Which of 11 crystals of space group Cm has a volume per atom of 27.516 Å³, within 0.700 Å³? Candidates are calculated one after another with rev-vdW-DF2 in Quantum ESPRESSO 7.5.

The mean atomic mass of each candidate is already known:

```
candidate	mean atomic mass (u)
HfCu2SnO4	61.04
Sn3Bi6Te11Se	147.27
Bi3SbTe4S2	132.32
Ge8Se7S	72.87
Hf2WTe3S3	113.31
Ge8Te3SeS4	73.19
Ge8TeSe3S4	67.11
Cd2Si2As3I3	88.65
W2Mo2Se3S5	79.73
Sb4Te5Se	120.40
AlBN2	16.45
```

The choice is guided by earlier results for crystals of space group Cm: those with a higher mean atomic mass mostly have a larger volume per atom.

Starting with Sb4Te5Se gives 31.815 Å³. With the result too high, Cd2Si2As3I3 is chosen for its lower mean atomic mass of 88.65 u. It returns 27.186 Å³. This is the crystal the search was looking for, found after two runs.